In this exercise, the strain along [100] under uniaxial stress is varied until the volume per atom of YScGaInN4 (P2/m) lies within 0.01 Å³ of 12.24 Å³. The volume per atom is calculated with PET-MAD-S 1.6 in UPET. For this exercise, the available settings are limited to -1.6, -0.8, 0, +0.8 and +1.6 %.

A first calculation at 0 % yields 12.20 Å³.

So far the result is too low, and it is known that stretching a crystal usually gives it more volume. The search therefore continues with +0.8 % and obtains 12.26 Å³. No setting meets the tolerance. The target of 12.24 Å³ lies between the results for 0 % and +0.8 %, two neighbouring settings, but neither is close enough. The closer one is +0.8 %, with 12.26 Å³. A straight line between the two results reaches 12.24 Å³ at about +0.53 %.